Finding a crystal with a set shear modulus among crystals that contain cobalt

Using SevenNet-l3i5 in SevenNet 0.13.0, calculate the shear modulus of 11 crystals that contain cobalt one by one until one comes to 42 GPa within 2 GPa. Table of volumes per atom for the candidates, taken from earlier calculations:

| candidate | structure | volume per atom (Å³) |
|---|---|---|
| CoCu | P-3m1 | 11.5 |
| MnCoB2 | I-4m2 | 8.0 |
| LuCo4P2 | P4_2/mnm | 12.4 |
| Co2NiMoSi8 | R3m | 13.5 |
| HfCoSi | half-Heusler | 16.2 |
| CoNiIrSi6 | I4mm | 13.8 |
| Co3Ni3Ru2 | P-4m2 | 11.4 |
| MnFe3CoPd3 | Pmm2 | 13.5 |
| Al7Co4Ni3 | P3m1 | 12.9 |
| TiCo6Mo | P-6m2 | 11.5 |
| Co12W | Im-3 | 11.5 |

Guide for the search: among crystals that contain cobalt, the volume per atom and the shear modulus have mostly moved in opposite directions in earlier results, a larger volume per atom going with a lower shear modulus. For CoNiIrSi6, taken first, the calculated shear modulus is 34 GPa. Since the last result is too low, tried Al7Co4Ni3 (a smaller volume per atom, 12.9 Å³) and got 42 GPa. This is the crystal sought (target 42 GPa). Search stopped after two runs.